### A search of crystals that contain magnesium for a given elastic constant C11

The search covers 13 crystals that contain magnesium for an elastic constant C11 of 38.5 GPa ± 5.0 GPa. Each candidate is calculated separately with PBEsol in VASP 6.6.1. Earlier calculations provide the following formation energies for the candidates.

| candidate | structure | formation energy (eV/atom) |
|---|---|---|
| Mg2Si | antifluorite | -0.16 |
| MgZn5O6 | P31m | -1.70 |
| KMg2Ga | F-43m | 0.18 |
| Li2MgPb | Heusler | -0.29 |
| Mg2HgSe2S | I-4m2 | -0.92 |
| MgPbSeS | P-6m2 | -0.87 |
| Mg2ZnCdSe4 | R-3m | -0.82 |
| MgAg6Cl8 | Fm-3m | -0.72 |
| CaMg2AsN | P4/mmm | -0.91 |
| MgInGe | half-Heusler | 0.00 |
| BaMg2Tl | Heusler | -0.15 |
| Mg2HgTe3 | P3m1 | -0.59 |
| Mg2SiSe4 | spinel | -0.78 |

The choice is guided by earlier results for crystals that contain magnesium: where the formation energy is higher, the elastic constant C11 is mostly lower.

Candidate one, Mg2HgTe3, yields 59.3 GPa.

The value is too high. Li2MgPb, whose formation energy is higher at -0.29 eV/atom, gives 41.3 GPa.

With this result inside the tolerance, this crystal is the answer. The search ends.